Which of 13 crystals of three elements reaches an elastic constant C44 of 68.7 GPa? A deviation of up to 8.0 GPa is accepted. The candidates are calculated one after the other, using PET-OMat-S in UPET.

The volume per atom of each candidate is known from earlier calculations. The values are listed below.

\begin{tabular}{lrr}
\hline
candidate & structure & volume per atom (Å³) \\
\hline
Si5PbN8 & R-3m & 9.62 \\
Co2Ni4Pd & R-3m & 11.57 \\
Cu2AgSn & F-43m & 16.37 \\
Al2Cu3Ru3 & R-3m & 13.12 \\
Cu3PS3 & R3c & 17.71 \\
CrMo5N6 & P-3m1 & 9.80 \\
Eu3BiP & P-6m2 & 39.96 \\
AlCu3Pt & R3m & 13.37 \\
CdAuSn2 & P-3m1 & 26.64 \\
KVSe2 & R3m & 24.08 \\
Fe4Si3Pb & R3 & 13.07 \\
Al3IrW & I4mm & 14.72 \\
Ta2MoC3 & P-3m1 & 10.96 \\
\hline
\end{tabular}

Among crystals of three elements, a larger volume per atom mostly goes with a lower elastic constant C44. Earlier results show this. The search uses it as a guide.

The first candidate is Cu3PS3. Its elastic constant C44 comes out as 19.5 GPa. The value lies below the target. So the next candidate should have a smaller volume per atom. Al2Cu3Ru3 is chosen, at 13.12 Å³. Its result is 39.9 GPa. The last result is too low. A crystal with a smaller volume per atom is next. This is CrMo5N6, with a volume per atom of 9.80 Å³. It gives 263.4 GPa. The target should lie near a volume per atom of 12.69 Å³, by a straight line through the last two results. Fe4Si3Pb has 13.07 Å³, the nearest value left. The calculation gives 52.8 GPa. Too low. The next pick is Co2Ni4Pd, whose volume per atom is smaller, at 11.57 Å³. It gives 78.9 GPa. Outcome: no crystal found. Range expected for the volume per atom: 11.57 Å³ to 13.07 Å³. This range follows from the results so far and the search rule. No untried candidate lies within it. Closest result: 78.9 GPa, obtained for Co2Ni4Pd. Runs made in total: five runs.